Of 9 crystals of space group R3, one is sought whose shear modulus is 59 GPa, within 2 GPa. Runs use SevenNet-0+D3(BJ) in SevenNet, one candidate after another.

The volume per atom of every candidate is already known from earlier calculations. The values are these.

| candidate | volume per atom (Å³) |
|---|---|
| KNaNb2O6 | 14.143 |
| Mg2HfSiO6 | 10.055 |
| LaY2ScO6 | 14.574 |
| Mg2SiSnO6 | 10.121 |
| Al2GaInS6 | 18.278 |
| Sr2CaGa3Ge3H3 | 18.063 |
| ScAl2InO6 | 10.087 |
| ScAlGa2O6 | 9.973 |
| Al3InO6 | 9.519 |

Among crystals of space group R3, a larger volume per atom has mostly gone with a lower shear modulus in earlier results. The search uses this as a guide, within crystals of space group R3. For Al3InO6, the first candidate, the shear modulus is 101 GPa. That is too high, so next comes a crystal with a larger volume per atom: KNaNb2O6, at 14.143 Å³. It gives 31 GPa. Too low. The next candidate should have a smaller volume per atom, so Mg2SiSnO6 (10.121 Å³) is tried. It gives 84 GPa. Nothing suitable turned up in three runs. The guiding rule, applied to the results to date, places the volume per atom between 10.121 Å³ and 14.143 Å³. No untested candidate lies in that interval. The closest value was that of Mg2SiSnO6, at 84 GPa.